### Tuning the mean nearest-neighbour distance of Li2NbBiO6 (R3) by biaxial strain in the (0001) plane

Search over biaxial strain in the (0001) plane for Li2NbBiO6 (R3). Target mean nearest-neighbour distance: 2.002 Å within 0.001 Å. Each run is a PBEsol calculation in VASP. The choice is limited to -1.5, -1, -0.5 and 0 %. Runs at other settings are not possible.

First setting 0 %. The value comes out as 2.015 Å. Stretching a crystal usually moves its atoms apart. The value so far is too high. So −1 % is tried next. It gives 2.007 Å. The last two points on a straight line give about −1.63 % for the target. The run goes to −1.5 %, the nearest option, and gives 2.002 Å. The value is within the tolerance. The target was 2.002 Å. Runs made: three runs.

Below is the full list of runs, kept in the order they were made.

```
strain (%),mean nearest-neighbour distance (Å)
0,2.015
-1,2.007
-1.5,2.002
```